# Which biaxial strain in the (001) plane sets the density of HfGeO4 (Cmmm) to a given value

For HfGeO4 (Cmmm), I searched for the biaxial strain in the (001) plane that gives a density of 7.780 g/cm³ within 0.020 g/cm³, using LAK in VASP. The setting can only take the values -1, 0, +1 and +2 %.

I began at -1 % and got 8.012 g/cm³.

The value so far is too high. Since stretching a crystal usually lowers its density, the next setting to try is 0 %, which gives 7.902 g/cm³.

From a linear estimate the target lies at about +1.1 %, so next is +1 %, the closest available. It gives 7.790 g/cm³.

That is close enough to 7.780 g/cm³ to be within the tolerance, so no further runs are needed.